Calculations with r2SCAN+rVV10 in VASP 6.6.1 are used to find the biaxial strain in the (0001) plane at which the volume per atom of InGe2SbTe5 (P3m1) is 29.84 Å³, within 0.05 Å³. The available runs are restricted to -2.4, -1.2, 0, +1.2 and +2.4 %, and no intermediate settings can be computed.

The search begins at 0 %, where the value is 29.58 Å³. The current value is too low. It is known that stretching a crystal usually gives it more volume. The search therefore moves to +2.4 %, which yields 30.04 Å³. From a linear estimate based on the last two runs, the target lies at about +1.4 %. The next run is therefore made at +1.2 %, the nearest available setting, and gives 29.81 Å³. With this result inside the tolerance, the search ends.